The task is to pick from 12 crystals that contain oxygen one whose electronic permittivity is 7.074, to within 0.200. I run PBE calculations in VASP 6.6.1 for one candidate after another. The table below shows the band gap for every candidate, taken from earlier calculations.

```
candidate	band gap (eV)
RbLiSO4 (P6_3)	5.33
Mg2In2O5 (P6_3/mmc)	1.41
SrCaTi2O6 (I-42m)	2.14
BaSrSO (R3m)	2.22
TiSnPb2O6 (Fm-3m)	2.52
LaLuAl2O6 (R3)	5.09
GeO2 (R32)	3.14
TiPbSO2 (P4mm)	1.09
BaTiSO2 (Pmm2)	1.41
TiO2 (P2_1/c)	2.34
MgZnAl4O8 (F-43m)	4.31
HfAl2GeO6 (P4/mmm)	2.04
```

Among crystals that contain oxygen, a larger band gap has mostly gone with a lower electronic permittivity in earlier results, and this guides my choice.

First I calculate GeO2: 2.475. The value is too low, so the next candidate is TiPbSO2, with a smaller band gap of 1.09 eV. It yields 8.516. To bring the value down I need a larger band gap, so I calculate SrCaTi2O6 (2.14 eV) and find 6.341. Linear estimate: a band gap of about 1.79 eV. Among the remaining crystals HfAl2GeO6 is closest, with 2.04 eV, and I find 6.946. The result is within the tolerance, so this is the crystal I wanted.